A target band gap of 0.518 eV, with a tolerance of 0.020 eV, is set for Zn2Cd2SeS3 (P3m1). The required biaxial strain in the (0001) plane is located by calculations with PBEsol in GPAW. The available settings are limited to -3, -1.5, 0, +1.5 and +3 %.

At 0 %, a value of 0.727 eV is obtained in the first run.

The value lies above the target. To establish the direction, a further run is made at -1.5 %, which gives 0.643 eV.

The last two runs, joined by a straight line, point to about -3.7 %. The nearest setting that can be used is -3 %, where 0.525 eV is found.

This lies within the tolerance of the target, and the search is stopped here.

The table below lists every run described above, in the order performed.

| strain (%) | band gap (eV) |
|---|---|
| 0 | 0.727 |
| -1.5 | 0.643 |
| -3 | 0.525 |